## NaAlSi (P4/nmm): finding the right thickness of a film with (100) faces for a target ionisation energy

Here's the question. At what thickness of a film with (100) faces does the ionisation energy of NaAlSi (P4/nmm) reach 3.447 eV, within 0.003 eV? We answer it with r2SCAN calculations in VASP 6.6.1. One thing to know: the crystal structures came from an earlier relaxation with PBEsol. We can't pick any setting we like. We can run at 4.1, 8.2, 12.3 and 16.4 Å, and only there.

We start at 4.1 Å. That gives 3.265 eV.

Too low at the extreme setting. So we can drop that end and look only the other way. 8.2 Å is next. The result is 3.385 eV.

We're closer, but not there yet. Keep going, to 16.4 Å. That gives 3.447 eV.

That does it. The value at 16.4 Å is 3.447 eV, within range of 3.447 eV.